The task is to find, among 11 crystals that contain gallium, a crystal whose formation energy is -0.57 eV/atom within 0.05 eV/atom. Each candidate is computed in turn with SevenNet-0 in SevenNet 0.13.0.

From earlier calculations we already have the volume per atom for every candidate:

```
candidate        structure  volume per atom (Å³)
AlGaAu        half-Heusler                19.150
Al2Ga3Sb5              R3m                30.183
GaCdCuS3                Cm                21.276
Sc2AlGaN4             P2/m                10.410
TiGaO3                 R3c                10.631
Al3Ga2BAs6            P31m                21.786
GaBiO3                R-3c                11.955
GaIn7N8               Pmm2                15.607
GaAl3N4               P3m1                10.891
LiGaS2                 R3m                20.730
Zn2Ga2CdGeO8            Cm                11.683
```

Since earlier results for crystals that contain gallium show that a larger volume per atom mostly comes with a higher formation energy, the volume per atom serves as a guide. The first candidate is LiGaS2, whose formation energy comes out as -0.91 eV/atom. To bring the value up, the next candidate has a larger volume per atom: Al3Ga2BAs6 (21.786 Å³). It returns -0.30 eV/atom. To bring the value down, GaCdCuS3 is calculated (volume per atom 21.276 Å³, smaller): -0.57 eV/atom. This is the crystal we were looking for, so the search ends.